### Finding the pressure that gives BaSe (rock salt) the wanted minimum direct gap

The question is at which pressure the minimum direct gap of BaSe (rock salt) reaches 2.714 eV, within 0.010 eV. We answer it with HSE06@PBE calculations in GPAW. Just so it's clear, the relaxation of the structures was done earlier, with PBEsol. The set of possible runs is limited to 0, 1, 2 and 4 GPa.

Our first setting is 0 GPa, and it gives 2.948 eV. So the opening run was at the edge of the range, and it gave too high a value. There is no room to go further out, which means every remaining candidate is on one side. We take 1 GPa next and get 2.889 eV. A straight line through the last two results hits the target at roughly 4.0 GPa. The nearest setting to that is 4 GPa, which gives 2.719 eV. This result is within the tolerance, which ends the search.